The aim was to find the pressure that brings the change in volume per atom of ScVSbP (P6_3mc) to -6.32 %, within 0.70 %. I calculated it with PET-MAD-S 1.6 in UPET. I can only run the calculation at the following settings: 5, 10, 15 and 20 GPa.

I started at 10 GPa, which gives -7.95 %. This is below the target. To learn which way to go, I made a second run at 20 GPa and obtained -13.37 %.

A straight line through the two latest runs points to about 7.0 GPa. The nearest available setting is 5 GPa, where I obtained -4.42 %. No available setting meets the target. The results for the neighbouring settings 5 GPa and 10 GPa enclose -6.32 %, yet both fall outside the tolerance. I list 10 GPa as the closest, with -7.95 %, and linear interpolation between the two gives about 7.7 GPa.